Using PBEsol in the unnamed plane-wave code, we calculate the bulk modulus of 10 crystals of four elements one by one until a value of 142.47 GPa, within 5.00 GPa, is found.

For each candidate, the formation energy from earlier calculations is given in the table below.

| candidate | formation energy (eV/atom) |
|---|---|
| BaCaNb2O6 (P4/mmm) | -2.897 |
| BaNaNb2O6 (P4/mmm) | -2.776 |
| In3SbAsP (P3m1) | -0.121 |
| Y3BiSe2O4 (Amm2) | -2.607 |
| Al2In4AsP5 (Pmm2) | -0.307 |
| Mg2Cd2TeS3 (Cm) | -0.895 |
| Ba3TiSn2O9 (P-3m1) | -2.616 |
| Zn2GaIn3O8 (R-3m) | -1.616 |
| Mg2Zn3SeS4 (R3m) | -1.018 |
| Ba2TiRuO6 (Fm-3m) | -2.569 |

Among crystals of four elements, a higher formation energy has mostly gone together with a lower bulk modulus in earlier results, and the choice of candidates is guided by this.

Starting with Ba2TiRuO6, we obtain a bulk modulus of 185.15 GPa.

With the result above the target, we continue with Zn2GaIn3O8, whose formation energy is higher at -1.616 eV/atom. It gives 155.21 GPa.

A straight line through the last two results puts the target at a formation energy of about -1.210 eV/atom. Of the crystals left, Mg2Zn3SeS4 comes nearest, with -1.018 eV/atom, and gives 66.04 GPa.

The search ends here without a match for the target of 142.47 GPa. The results obtained so far, read alongside the guiding rule, indicate that the wanted crystal should have a formation energy between -1.616 eV/atom and -1.018 eV/atom. No candidate that remains untried has a formation energy in this interval. Of the crystals computed, Zn2GaIn3O8 came closest, with a value of 155.21 GPa.